Which of these 15 crystals that contain germanium has a Young's modulus of 73.11 GPa, within 10.00 GPa? To answer that, the candidates were calculated one at a time with PBEsol in the unnamed plane-wave code.

Here is the volume per atom of each candidate, taken from earlier calculations:

\begin{tabular}{lrr}
\hline
candidate & structure & volume per atom (Å³) \\
\hline
HfGeSn2O8 & Pm & 13.05 \\
GeSnO2 & P4mm & 15.35 \\
Ge3Sn & Fmm2 & 27.15 \\
CoGe2 & I4/mcm & 13.54 \\
TiNbSi3Ge & C2 & 14.48 \\
ZrTiGe & I4/mmm & 17.81 \\
Ba2SiGeN4 & I-4 & 14.84 \\
Ba2ZrGeO6 & P4/mmm & 13.32 \\
Ca3GeS & Imma & 27.54 \\
Si3Ge2PbC6 & P31m & 11.95 \\
Si2Ge3C & P3m1 & 17.92 \\
FeGe2 & P4/mmm & 14.10 \\
Cu2HgGeTe4 & I-42m & 27.96 \\
TaWSi2Ge2 & P4/mmm & 14.57 \\
Sc4Au4Ge3Sn & P-43m & 20.40 \\
\hline
\end{tabular}

A helpful pattern from earlier work on crystals that contain germanium is that those with a larger volume per atom mostly have a lower Young's modulus. We can use that to decide which candidate to try.

I started with HfGeSn2O8, which gives 122.34 GPa. The result is above the target. I therefore moved to a crystal with a larger volume per atom, namely GeSnO2 (15.35 Å³), which gives 71.12 GPa. That is close enough to 73.11 GPa, so the search stops with this crystal.